Which of the films that contain arsenic had the wanted surface energy

Among 12 films that contain arsenic, one was sought with a surface energy of 0.69 J/m², within 0.01 J/m². The SevenNet-l3i5+D3(BJ) calculations, run in SevenNet 0.13.0, took one candidate at a time. The mean nearest-neighbour distance of the candidates had been calculated before, and the values appear in the table below.

\begin{tabular}{lrrr}
\hline
candidate & crystal structure & film & mean nearest-neighbour distance (Å) \\
\hline
In3As2P(100) & C2 & 6.3 Å & 2.595 \\
GaInAsP(11-20) & R3m & 6.2 Å & 2.424 \\
AlGa3As2P2(010) & Cm & 3.9 Å & 2.341 \\
MgSiAs2(110) & I-42d & 8.4 Å & 2.396 \\
GaInSbAs(100) & Pmm2 & 10.9 Å & 2.586 \\
AlIn2SbAs2(100) & Imm2 & 4.3 Å & 2.597 \\
AlInAsP(010) & Cc & 8.2 Å & 2.425 \\
CdAs2O6(11-20) & P-31m & 4.9 Å & 1.810 \\
Ga3InAs4(010) & Cm & 8.2 Å & 2.463 \\
AgAsO2(001) & C2 & 6.3 Å & 1.909 \\
CdAs(001) & Pbca & 12.2 Å & 2.557 \\
GaAs(110) & zinc blende & 12.1 Å & 2.445 \\
\hline
\end{tabular}

For films that contain arsenic, earlier results suggested that a larger mean nearest-neighbour distance usually meant a lower surface energy, so the search followed that lead.

AlIn2SbAs2(100) was calculated first. Its surface energy came to 0.57 J/m². The result fell short, so a crystal with a smaller mean nearest-neighbour distance came next. MgSiAs2(110), at 2.396 Å, gave 0.85 J/m². A linear estimate from the last two results pointed to a mean nearest-neighbour distance of roughly 2.511 Å. The closest candidate left was CdAs(001) (2.557 Å), which gave 0.60 J/m². The last two points, on a straight line, placed the target at a mean nearest-neighbour distance of about 2.499 Å. Among those left, Ga3InAs4(010) with 2.463 Å came closest. Its result was 0.69 J/m². This was the crystal in question, since its value lay within the tolerance of the target.